Target lattice parameter a of MnB2 (P6/mmm): search over pressure

For MnB2 (P6/mmm), the pressure is varied until the lattice parameter a is 2.9599 Å within 0.0030 Å. All runs use PET-OMat-S in UPET 0.3.1. The available settings are limited to 0, 5, 10, 15 and 20 GPa.

The search starts at 0 GPa, with a result of 2.9914 Å. So far the result is too high, and because pressure usually shortens the lattice parameters, the search moves to 10 GPa: 2.9605 Å. The target is met at 10 GPa with 2.9605 Å, after two runs.